The aim is to find the volume per atom at which the band gap of NaCl (rock salt) reaches 5.20 eV within 0.01 eV. Each run uses PBEsol+D3(BJ) in VASP 6.6.1. Only the settings 15.431, 20.749, 20.913 and 22.016 Å³ are available for calculation.

Starting at 20.749 Å³, the result is 5.23 eV. This value is too high. One run does not show which way to move, so a second run is made at 22.016 Å³. It gives 5.00 eV. The last two runs, joined by a straight line, point to about 20.91 Å³. The closest available setting, 20.913 Å³, gives 5.20 eV. This result matches the target of 5.20 eV within the tolerance. The search ends here, after three runs.